Share of Cd replaced by Mg as a control on the bulk modulus of CdO (rock salt)

At which share of Cd replaced by Mg does the bulk modulus of CdO (rock salt) come to 127.91 GPa, within 1.00 GPa? Calculations with PBE in Quantum ESPRESSO are used to answer this. The available settings were limited to 0, 25, 50, 75 and 100 %.

A first run is made at 75 % and gives 142.03 GPa. The result lies above the target. To find out which way to move, the next run is made at 25 %, which gives 128.57 GPa. With this value inside the tolerance, the search stops after two runs.